Which pressure gives MnSnO3 (R-3) the change in volume per atom we want?

I want the change in volume per atom of MnSnO3 (R-3) to come to -5.566 %, within 0.300 %, and I search for the pressure that achieves this with rigid-ion Morse calculations in LAMMPS. For this exercise, runs are possible at 3, 6, 9 and 12 GPa only.

At 3 GPa, the first result is -2.132 %. Too high on the first run, at a setting that cannot be pushed further: so the remaining candidates all lie on one side. The next run uses 9 GPa and gives -5.700 %.

That is close enough to -5.566 %, and the search ends. Between the runs, an interpolation puts the exact value of -5.566 % at about 8.77 GPa.